## A target minimum optical phonon frequency among crystals of space group Cm that contain oxygen

Which of 8 crystals of space group Cm that contain oxygen has a minimum optical phonon frequency of 102 cm⁻¹, within 3 cm⁻¹, is determined by calculating the minimum optical phonon frequency for one candidate at a time with MACE-MPA-0+D3(BJ) in MACE 0.3.16.

Each candidate is listed below with its known mean atomic mass.

\begin{tabular}{lr}
\hline
candidate & mean atomic mass (u) \\
\hline
Li3TaNb2O9 & 35 \\
Bi4TeSe4O & 130 \\
ScZn2Al3O8 & 27 \\
La2SiGeO7 & 45 \\
Y2SiGeO7 & 36 \\
Y4S5O & 53 \\
Zn2Al3GaO8 & 29 \\
Sc2SiGeO7 & 28 \\
\hline
\end{tabular}

Earlier results for crystals of space group Cm that contain oxygen show that those with a higher mean atomic mass mostly have a lower minimum optical phonon frequency. For crystals of space group Cm that contain oxygen, this is used to guide the choice.

The minimum optical phonon frequency of Li3TaNb2O9, taken first, comes out as 27 cm⁻¹. A lower mean atomic mass is sought because the last value is too low. The candidate ScZn2Al3O8 (27 u) is taken and gives 108 cm⁻¹. A straight-line estimate through the last two results gives a mean atomic mass of about 28 u. The nearest remaining candidate, Sc2SiGeO7 at 28 u, yields 92 cm⁻¹. From the results so far and the rule guiding the search, a mean atomic mass between 27 u and 28 u is indicated for the wanted crystal. No untried candidate falls in this range, and the search is ended after three runs. The closest result was obtained for ScZn2Al3O8, with 108 cm⁻¹.